Goal: the share of Cu replaced by Ag at which the Debye temperature of Cu2O (Pn-3m) reaches 127.50 K, within 4.00 K. Calculations with MACE-MPA-0 in MACE answer this. The available settings are limited to 0, 25, 50 and 100 %.

We start at 50 % and obtain 105.50 K. This is too low, and one run does not show which way to go, so a second run follows at 100 %. It gives 91.68 K. Wrong direction. We switch to the other side, 0 %, and get 172.14 K. With the target between 0 % and 50 %, the next run is at 25 %, which gives 125.60 K. That lies within tolerance of the target of 127.50 K. The search ends after four runs.